# Strain normal to the plane of TiAl8NiCu2 (P422) as a function of biaxial strain in the (110) plane

For TiAl8NiCu2 (P422), the biaxial strain in the (110) plane is sought at which the strain normal to the plane equals 1.996 % to within 0.300 %. Each run uses SevenNet-l3i5 in SevenNet 0.13.0. The available settings are limited to -2.4, -1.2, +1.2 and +2.4 %.

We start at -2.4 %, which gives 2.838 %.

The value so far is too high. Since a crystal that is stretched in a plane usually gets thinner across it, the next setting is -1.2 %, which gives 1.377 %.

Between the adjacent settings -2.4 % and -1.2 % the result crosses 1.996 %, but neither run is within the tolerance. Of the two, -1.2 % comes closest with 1.377 %. Interpolating linearly, the target would be reached near -1.7 %.